**Searching crystals that contain arsenic for a given net spin moment per atom**

Calculations with PBE+U, run in VASP, are made one candidate at a time to find which of 11 crystals that contain arsenic reaches a net spin moment per atom of 0.586 μB, within 0.030 μB. The volume per atom of each candidate is known from earlier calculations and is listed below.

```json
[
  {"candidate": "MnFeAs2O7", "structure": "C2", "volume per atom (Å³)": 13.0},
  {"candidate": "GdPdPtAs2", "structure": "P4/nmm", "volume per atom (Å³)": 19.5},
  {"candidate": "InCo2AsO6", "structure": "R3", "volume per atom (Å³)": 10.9},
  {"candidate": "RbFeAsO4", "structure": "Pna2_1", "volume per atom (Å³)": 18.2},
  {"candidate": "K2CrAs2O8", "structure": "Pba2", "volume per atom (Å³)": 16.8},
  {"candidate": "Sr2GdAs2P4", "structure": "P2_1/c", "volume per atom (Å³)": 24.4},
  {"candidate": "LiMnAs2O7", "structure": "C2", "volume per atom (Å³)": 12.3},
  {"candidate": "VNiAsO5", "structure": "C2/c", "volume per atom (Å³)": 12.2},
  {"candidate": "Gd2Hg2Pt4As3", "structure": "I4_1/amd", "volume per atom (Å³)": 21.1},
  {"candidate": "NaCrAsO4", "structure": "P-1", "volume per atom (Å³)": 15.4},
  {"candidate": "FeCu4As2O10", "structure": "P-1", "volume per atom (Å³)": 12.1}
]
```

Within crystals that contain arsenic, those with a larger volume per atom have mostly shown a larger net spin moment per atom in earlier results, and this guides the search.

The search begins with K2CrAs2O8. Its net spin moment per atom is 0.154 μB. Since the value is too low, we turn to Gd2Hg2Pt4As3, with a larger volume per atom of 21.1 Å³. The result is 1.295 μB. A linear estimate from the last two results places the target near a volume per atom of 18.4 Å³. The closest remaining candidate is RbFeAsO4 (18.2 Å³), which yields 0.571 μB. This crystal is the one that was looked for, and the search ends here.